Task for GaN (zinc blende): tune the pressure until the volume per atom hits 11.70 Å³, within 0.02 Å³. All runs use PBE in the unnamed plane-wave code. The only settings we can calculate are -2, -1, 0, 0.9, 2.1, 9, 15, 22.5 and 30 GPa.

The run at 15 GPa gives 10.92 Å³. So far the value is too low, and pressure lowers the volume per atom. This points to 2.1 GPa as the next setting. It gives 11.62 Å³. We fit a straight line to the last two runs, which hits the target near 0.63 GPa. The run at 0.9 GPa, closest to that, gives 11.70 Å³. This meets the target of 11.70 Å³, so no further runs are needed.